**Finding a crystal with a chosen density of states near the Fermi level among crystals that contain antimony**

Using revTPSS in VASP 6.6.1, we calculate the density of states near the Fermi level of 13 crystals that contain antimony, one at a time, until we find one at 0.541 states/eV per atom within 0.020 states/eV per atom.

From earlier calculations, we already know the volume per atom of each candidate. The table below lists these values.

```
candidate     structure  volume per atom (Å³)
MgPtSb     half-Heusler                 20.62
In5Sb4P             R3m                 33.19
MgNiSb     half-Heusler                 18.10
SnSb          rock salt                 28.29
AlSb          rock salt                 23.03
LaYSb2           P4/mmm                 31.85
MoSb          NiAs type                 20.91
Cu3SbS4           P-43m                 19.81
MnSb          NiAs type                 19.40
YSb           rock salt                 29.27
ZnAgSb     half-Heusler                 21.10
MgAgSb     half-Heusler                 22.75
In5Sb4As            R3m                 33.79
```

We can use what earlier results tell us about crystals that contain antimony. In these, the ones with a larger volume per atom mostly have a lower density of states near the Fermi level, and this steers the search.

First up is In5Sb4P. Its density of states near the Fermi level is 0.044 states/eV per atom.

We are too low, which points to a crystal with a smaller volume per atom. With 19.40 Å³, MnSb fits, and it gives 0.556 states/eV per atom.

This is the crystal we were looking for.